Among 13 crystals that contain zirconium, I searched for one with a density within 0.1 g/cm³ of 6.9 g/cm³, calculating the candidates one at a time with PBE+D3(BJ) in VASP.

The known mean atomic mass of the candidates is as follows.

```
candidate,structure,mean atomic mass (u)
ZrNbW2Se8,P3m1,98.63
ZrSeS,P-6m2,67.42
Zr2TiSnS8,P2/m,50.46
ZrTi3N4Cl4,Cmm2,36.05
Zr3Se2S4,P-1,62.21
Zr2Hf2SnS10,P-3m1,65.25
ZrPtSe2S2,Pm,84.73
Zr2HfSe6,P-31m,92.75
ZrMoTe2Se2,P3m1,100.05
ZrHfTe2SeS,Pm,105.99
ZrHfS4,P-6m2,66.33
ZrMoPBr,Pmm2,74.51
ZrSnSe3S,Pm,79.82
```

Among crystals that contain zirconium, earlier results show that those with a higher mean atomic mass mostly have a higher density. I used this to guide the choice.

I started with ZrTi3N4Cl4, which gives 3.5 g/cm³. The result lies below the target, so the next candidate was ZrPtSe2S2, with a higher mean atomic mass of 84.73 u. Its result is 6.7 g/cm³. A straight line through the last two results puts the target at a mean atomic mass of about 87.77 u. Of the remaining candidates, Zr2HfSe6 comes nearest, at 92.75 u. It gives 6.3 g/cm³. The result for Zr2HfSe6 moved away from the target, against the rule of thumb, so the mean atomic mass is not all that counts. I continue the search. Since the result is too low, the next candidate has a higher mean atomic mass. I chose ZrMoTe2Se2 (100.05 u), which gives 6.9 g/cm³. This is the crystal sought, with a value that matches 6.9 g/cm³ within the tolerance.